Target: a density of 8.159 g/cm³, within 0.200 g/cm³. Candidates: 12 crystals of space group P-4m2. Method: PBEsol in the unnamed code, one candidate per run. The mean atomic mass of each candidate is already known and is listed below.

```
candidate      mean atomic mass (u)
Ti2Al2NiCu2Pt                 66.32
Hg6SeS5                      120.23
SiGe2Pb                       95.14
Ti2PdPtGe2                    90.42
Al7GaAs8                      53.62
Si3Ge4Sn                      61.69
ZrTiNi2Ge2                    66.96
Zn2SeS                        60.45
Sc2PdPtSb2                   105.82
La2I2NCl                      96.85
Al3AgP2Te2                    63.25
Hg2TeSe                      151.94
```

For crystals of space group P-4m2, earlier results indicate that a higher mean atomic mass mostly goes with a higher density. The next candidate is chosen on this basis.

1. The search starts with La2I2NCl, which gives 5.701 g/cm³.
2. Too low. Moving to a higher mean atomic mass, the next run is Hg2TeSe (mean atomic mass 151.94 u), with a result of 7.980 g/cm³.

This meets the target of 8.159 g/cm³, so the search ends with this crystal after two runs.